This search sought the biaxial strain in the (001) plane giving Si2GeO6 (C2) a density of 2.96 g/cm³, within 0.01 g/cm³. All runs used rigid-ion Morse with LAMMPS 22 Jul 2025. Runs were possible only at 0, +1, +2 and +3 %.

At 0 %, the first run gave 3.02 g/cm³. The value so far was too high. Since stretching a crystal usually lowers its density, the next run used +1 %, which gave 2.96 g/cm³. The result fell inside the tolerance, so no further runs were made. The search took two runs.